Here we search for one setting. What biaxial strain in the (001) plane brings the density of MnCo2Si (Heusler) to 7.802 g/cm³? We accept any result within 0.020 g/cm³. The runs use the unnamed code with r2SCAN. We can only run the calculation at a fixed set of settings. These are -2.4, -1.2, 0, +1.2 and +2.4 %.

Run one, at -2.4 %, gives 7.837 g/cm³.

We are too high at the moment. Recall that stretching a crystal usually lowers its density. This points us to 0 %, which gives 7.663 g/cm³.

Now the target is bracketed. It falls between the values at -2.4 % and 0 %. We run at -1.2 %, in between. The result is 7.755 g/cm³.

No setting reaches the target. The target of 7.802 g/cm³ lies between the results for -2.4 % and -1.2 %, which are neighbours, but neither is within the tolerance. The closest is -2.4 %, with 7.837 g/cm³. A straight line between the two results reaches the target at about -1.9 %.